## Determination of the pressure at which NbVO5 (Cm) attains a target lattice parameter c

The pressure at which the lattice parameter c of NbVO5 (Cm) reaches 3.8939 Å, within 0.0080 Å, was sought by calculations at the PBEsol level with VASP 6.6.1. Only the settings 0, 4, 8, 12 and 16 GPa can be used for the runs.

Initially, 0 GPa was used, and 3.9800 Å was obtained. A value that is too high has been obtained up to this point. Since pressure usually shortens the lattice parameters, the setting 4 GPa is selected next, and the result is 3.9176 Å. The target was approached but not reached. The setting was therefore advanced to 12 GPa, which gave 3.8436 Å. According to a straight line through the last two runs, the target lies at about 6.6 GPa. The closest setting available, 8 GPa, gave 3.8769 Å. No setting is found that meets the tolerance. The results for the neighbouring settings 4 GPa and 8 GPa enclose the target of 3.8939 Å without reaching it closely enough. The best result, 3.8769 Å, is recorded for 8 GPa. Linear interpolation gives about 6.3 GPa as the point where the target would be met.

The complete sequence of runs is given in the following table.

| pressure (GPa) | c (Å) |
|---|---|
| 0 | 3.9800 |
| 4 | 3.9176 |
| 12 | 3.8436 |
| 8 | 3.8769 |